### Search over biaxial strain in the (001) plane for a target mean nearest-neighbour distance of CuBr (zinc blende)

Task: find the biaxial strain in the (001) plane at which CuBr (zinc blende) has a mean nearest-neighbour distance of 2.4223 Å ± 0.0005 Å, using PET-OMAD-S in UPET. The available settings are 0, +1, +2 and +3 %, and no others.

We start at 0 % and obtain 2.4194 Å. So far the result is too low, and stretching a crystal usually moves its atoms apart. The search therefore moves to +1 % and obtains 2.4222 Å. That meets the target 2.4223 Å within the tolerance. Search complete after two runs.